### Finding a crystal with a chosen mean nearest-neighbour distance among crystals of three elements

We have 11 crystals of three elements and want one whose mean nearest-neighbour distance is 1.91 Å, give or take 0.04 Å. We calculate the mean nearest-neighbour distance for one candidate after another with PBE in CP2K. The table gives the mean atomic mass of each candidate, which we know from the start:

| candidate | mean atomic mass (u) |
|---|---|
| LaTiO3 (cubic perovskite) | 46.95 |
| TaVO5 (Pm) | 44.56 |
| WMoO6 (P4cc) | 46.97 |
| Hf2TiSi3 (P-3m1) | 81.52 |
| NiPdGe (P4/nmm) | 79.25 |
| Al6Cu2Ru (Cmcm) | 43.34 |
| Ca4ZnBi (P4mm) | 72.45 |
| Nb3VO8 (C222) | 38.14 |
| IrWO5 (Amm2) | 65.15 |
| Re2WO9 (P4/mmm) | 58.35 |
| AgAuBi2 (Immm) | 180.70 |

Here the mean atomic mass helps us. For crystals of three elements, earlier results show that a higher mean atomic mass mostly means a larger mean nearest-neighbour distance, so we pick candidates accordingly.

We try WMoO6 first and find 1.82 Å.

Since we're below the target, we try IrWO5, with its higher mean atomic mass of 65.15 u. It gives 1.89 Å.

So IrWO5 is our answer, with 1.89 Å. It takes two runs to get there.